The aim is to find, among 8 crystals that contain aluminium, one whose formation energy comes to -0.5015 eV/atom, within 0.1000 eV/atom. I ran r2SCAN in the unnamed code for one candidate at a time. For reference, this table shows the volume per atom of each candidate from earlier calculations.

| candidate | volume per atom (Å³) |
|---|---|
| BaHfAl2O6 (R32) | 10.8 |
| Al3Cu2Rh (P4/mmm) | 13.0 |
| AlP (rock salt) | 16.1 |
| LaAlO3 (R-3c) | 10.9 |
| AlGa (Cmcm) | 18.2 |
| HfNbAlN3 (P-3m1) | 10.3 |
| La2ScAlO6 (C2/m) | 12.1 |
| Al4SbAs3 (Pm-3m) | 19.6 |

In my earlier results for crystals that contain aluminium, those with a larger volume per atom mostly also have a higher formation energy. I used this to guide the choice, but only within crystals that contain aluminium. I started with AlGa, whose formation energy came out as 0.1930 eV/atom. The value lies above the target, so I went on to AlP, whose volume per atom is smaller (16.1 Å³). It gave -0.3802 eV/atom. Since the result was too high, the next candidate needed a smaller volume per atom. I chose Al3Cu2Rh, with 13.0 Å³, and got -0.5343 eV/atom. The value is close enough to -0.5015 eV/atom, so this crystal is the one I wanted, found after three runs.